**Locating the biaxial strain in the (001) plane that yields a desired density for TiPt3Si4 (Pm)**

This section locates the biaxial strain in the (001) plane at which the calculated density of TiPt3Si4 (Pm) equals 10.35 g/cm³, within 0.01 g/cm³. All runs use PBEsol in CP2K 2026.2. Runs can be carried out only at -2.25, -1.5, -0.75 and 0 %, with no intermediate settings.

At 0 %, the initial calculation yields 10.21 g/cm³. The value obtained so far is too low. It is known that stretching a crystal usually lowers its density, so the search moves to -0.75 % and obtains 10.28 g/cm³. The last two results, joined by a straight line, meet the target at roughly -1.50 %. At -1.5 %, the nearest setting, the calculation yields 10.35 g/cm³. This lies within the tolerance, and the search ends after three runs.